Of 11 sheets that contain gallium, we looked for one with a band gap of 1.25 eV to within 0.07 eV, calculating the band gap with PBE+D3(BJ) in GPAW for one candidate at a time. Earlier calculations had given the mean nearest-neighbour distance for every candidate, as listed below.

| candidate | form | mean nearest-neighbour distance (Å) |
|---|---|---|
| Ga4SeS3 | 2 layers | 2.377 |
| Ga2In2TeSe3 | single layer | 2.547 |
| GaSb | single layer | 2.559 |
| GaIn2S4 | single layer | 2.461 |
| GaTe | turned 180°, Te over a hollow | 2.565 |
| LiGaCl4 | single layer | 2.390 |
| GaSbTeSe2 | 3 layers | 2.758 |
| Ga5InSe6 | 2 layers | 2.487 |
| GaInSeS | parallel, S over a hollow | 2.508 |
| Ga4TeSe2S | 2 layers | 2.461 |
| Ga3SeS2 | 2 layers | 2.381 |

In earlier results for sheets that contain gallium, the band gap was mostly smaller when the mean nearest-neighbour distance was larger. The candidates were chosen with this in mind. For the first candidate, GaSb, the band gap came out as 0.00 eV. The value fell short of the target, so we moved to a smaller mean nearest-neighbour distance and took LiGaCl4 (2.390 Å), which gave 3.21 eV. A straight line through the last two results put the target at a mean nearest-neighbour distance of about 2.493 Å. Of those left, Ga5InSe6 came nearest, at 2.487 Å, and gave 1.36 eV. The linear estimate pointed to a mean nearest-neighbour distance of about 2.493 Å. Among the remaining candidates, GaInSeS was nearest with 2.508 Å, and it gave 1.26 eV. The target of 1.25 eV was met by GaInSeS, which gave 1.26 eV.